# Which of the crystals of three elements has the wanted volume per atom

Question: which of 12 crystals of three elements has a volume per atom of 14.2 Å³, within 0.8 Å³? The volume per atom is calculated with PBEsol in VASP 6.6.1, one candidate at a time.

The mean atomic mass of each candidate is already known:

| candidate | mean atomic mass (u) |
|---|---|
| Na3Cu5O4 (Cm) | 37.56 |
| Ga2AsN (Pmc2_1) | 57.09 |
| YGaSi (P-62m) | 62.24 |
| VMnC2 (P-6m2) | 32.48 |
| HfTi2C3 (I4/mmm) | 51.71 |
| RbGdSe2 (R-3m) | 100.17 |
| Hf5CN4 (R-3m) | 96.05 |
| LiZnN (P2_1/c) | 28.78 |
| La2Nb2O9 (C2/m) | 46.74 |
| GeSn3Se8 (C2) | 88.38 |
| NbVC2 (R3m) | 41.97 |
| Ti5Al10Rh (P4mm) | 38.25 |

Earlier results for crystals of three elements show that a higher mean atomic mass mostly goes with a larger volume per atom, which guides the choice.

Starting with Ti5Al10Rh, the calculated volume per atom is 15.3 Å³.

To come down, the next choice is VMnC2, whose mean atomic mass of 32.48 u is lower. It gives 8.2 Å³.

The linear estimate from the last two results is a mean atomic mass of about 37.36 u. The closest remaining candidate is Na3Cu5O4, at 37.56 u: 13.7 Å³.

This is the crystal that was wanted, and the search ends.